Target volume per atom of NaBiS2 (R-3m): search over the biaxial strain in the (0001) plane

The biaxial strain in the (0001) plane is varied until the volume per atom of NaBiS2 (R-3m) lies within 0.04 Å³ of 22.99 Å³. The volume per atom is obtained with PBEsol in VASP 6.6.1. Only the settings -1.6, -0.8, 0, +0.8 and +1.6 % are available for calculation.

At 0 %, the first run yields 23.44 Å³. The last result was too high. The relevant physical fact is that stretching a crystal usually gives it more volume. Accordingly, −1.6 % was chosen next. This run gave 23.01 Å³. With 23.01 Å³, the run at −1.6 % meets the target of 22.99 Å³. The search used two runs.